## Finding the biaxial strain in the (001) plane that gives Si3GeO8 (C2) the volume per atom we want

This example shows how to search for the biaxial strain in the (001) plane that brings the volume per atom of Si3GeO8 (C2) to 14.890 Å³, within 0.030 Å³. Each run is a PBE calculation in VASP. Each calculation has to use one of the settings listed here: -2.25, -1.5, -0.75 and 0 %.

Our first calculation is at 0 %. The result is 15.368 Å³.

So far the value is too high. Since stretching a crystal usually gives it more volume, the next setting to try is −0.75 %, which gives 15.132 Å³.

A straight line through the last two runs reaches the target at about −1.52 %. The nearest setting available is −1.5 %, which gives 14.907 Å³.

That falls within the tolerance, and the search is complete.